Progress on a search of films with (010) faces that contain selenium by ionisation energy

Using PBEsol in GPAW, we calculate the ionisation energy of 12 films with (010) faces that contain selenium one at a time until we find one at 5.858 eV, within 0.060 eV.

For each candidate, the band gap is known from previous calculations, as listed below.

| candidate | crystal structure | film | band gap (eV) |
|---|---|---|---|
| ZnCd3Se4(010) | Cm | 6.3 Å | 1.8 |
| Ge3Sn3Te3SeS2(010) | Cm | 18.6 Å | 0.5 |
| ZnCd2Te2Se(010) | Imm2 | 8.8 Å | 1.2 |
| Bi2Se3(010) | Pnma | 8.2 Å | 1.2 |
| SnPb5Se6(010) | C2/m | 12.9 Å | 0.5 |
| Ge4Te2SeS(010) | Cm | 4.0 Å | 0.6 |
| Pb3SeS2(010) | Immm | 9.0 Å | 0.8 |
| Ca2Ge2Te3Se3(010) | Cm | 4.8 Å | 1.3 |
| ZnCd3Se2S2(010) | Cm | 10.3 Å | 1.7 |
| Na3AlGeSe(010) | Ima2 | 6.9 Å | 0.6 |
| MgCd2HgSe4(010) | Cm | 6.4 Å | 1.5 |
| Cd5HgTe3Se3(010) | Cm | 6.7 Å | 1.2 |

Within films with (010) faces that contain selenium, earlier results link a larger band gap to a higher ionisation energy in most cases. This relation shapes the choice of candidates.

1. Our first calculation was for Pb3SeS2(010). Its ionisation energy is 4.433 eV.
2. Since the value is too low, we picked MgCd2HgSe4(010), which has a larger band gap of 1.5 eV. The result is 5.661 eV.
3. Drawing a straight line through the last two results, we expect the target at a band gap of roughly 1.6 eV. ZnCd3Se2S2(010), with 1.7 eV, is the nearest remaining candidate and gives 5.899 eV.

With this value inside the tolerance, the search is complete and this crystal is the answer.